Locating a target band gap among crystals of space group Fm-3m

We want to find, among 13 crystals of space group Fm-3m, one whose band gap is 2.919 eV to within 0.300 eV. Each candidate is calculated in turn with rSCAN in Quantum ESPRESSO 7.5. The geometries used here come from an earlier relaxation with r2SCAN.

We already know the mean atomic mass of every candidate, as the table below shows.

| candidate | mean atomic mass (u) |
|---|---|
| WMoO6 | 47 |
| Sr2ZrTiO6 | 41 |
| WMo3 | 118 |
| RbKCd2F6 | 46 |
| Rb2PtI6 | 125 |
| RbKCa2F6 | 32 |
| RbKMg2F6 | 29 |
| Ta3W | 182 |
| Ba2ZrTiO6 | 51 |
| Na2PtI6 | 111 |
| Cs3YBr6 | 97 |
| V3W | 84 |
| NaPF6 | 21 |

The choice is guided by a trend seen in earlier results for crystals of space group Fm-3m: a higher mean atomic mass mostly comes with a smaller band gap.

A first calculation for WMoO6 yields a band gap of 0.385 eV.

Being below the target, this points to a lower mean atomic mass, so we try NaPF6 at 21 u. It yields 8.356 eV.

A straight line through the last two results puts the target at a mean atomic mass of about 39 u. Of the remaining candidates, Sr2ZrTiO6 comes nearest with 41 u, and it gives 3.014 eV.

This is the crystal we wanted, and the search ended after three runs.